This section looks for the biaxial strain in the (001) plane at which the band gap of LiCl (rock salt) is 7.53 eV, within 0.02 eV. All runs use HSE06@PBE in GPAW. Relaxation of the structures had been done with PBEsol in advance. The accessible settings are limited to 0, +1.2, +2.4 and +3.6 %, and no intermediate values can be run.

A first run at 0 % yields 7.88 eV. With the first run at the end of the available range and its result too high, all remaining candidates lie on one side. +1.2 % is tried next and gives 7.76 eV. From a linear estimate through the last two runs, the target lies near +3.5 %. The run at +3.6 %, the closest available, gives 7.52 eV. This meets the target of 7.53 eV within the tolerance, and no further runs are needed after three runs.